The question is which of 13 crystals of space group P2/m has a lattice parameter b of 3.30 Å, to within 0.02 Å. The lattice parameter b is calculated for one candidate at a time with rev-vdW-DF2 in CP2K 2026.2.

For guidance, the known mean atomic mass of each candidate:

| candidate | mean atomic mass (u) |
|---|---|
| ZrPtS4 | 69.1 |
| HfPtTe2Se2 | 131.1 |
| HfPdSe4 | 100.1 |
| ZrHfTe2Se2 | 113.8 |
| WSnTe4 | 135.5 |
| HfPtSe4 | 114.9 |
| HfTi2NbN4 | 52.9 |
| GeSnSe2S2 | 68.9 |
| HfPtS4 | 83.6 |
| ZrSnSe2S2 | 72.0 |
| NbSnS4 | 56.6 |
| Sn4Te2SeS | 105.1 |
| TiPtS4 | 61.9 |

For crystals of space group P2/m, earlier data show a larger lattice parameter b mostly accompanying a higher mean atomic mass. That trend informs which candidate comes next.

The calculation for HfTi2NbN4, the first candidate, gives 3.08 Å. Too low. Moving to a higher mean atomic mass, we try ZrSnSe2S2 (72.0 u), which gives 3.76 Å. On a straight line through the last two results, the target would lie at a mean atomic mass of roughly 59.1 u. Among the remaining candidates NbSnS4 comes closest, with 56.6 u. It gives 3.58 Å. Search closed without a match. On the results so far and the rule guiding the search, the crystal sought should have a mean atomic mass between 52.9 u and 56.6 u, but none of the untried candidates falls in that range. The nearest result was that of HfTi2NbN4, at 3.08 Å.